Objective: a lattice parameter c of 17.7781 Å ± 0.0200 Å for HfSi5SnC5 (P3m1), reached by adjusting the pressure. Method: PET-OMat-S, run in UPET. Only 0, 5, 10 and 15 GPa are available as settings for the runs.

The initial calculation is made at 15 GPa and returns 17.6435 Å. The result so far is too low, and pressure usually shortens the lattice parameters. On that basis the search continues with 10 GPa, which returns 17.7713 Å. This is within tolerance of the target, and the search ends.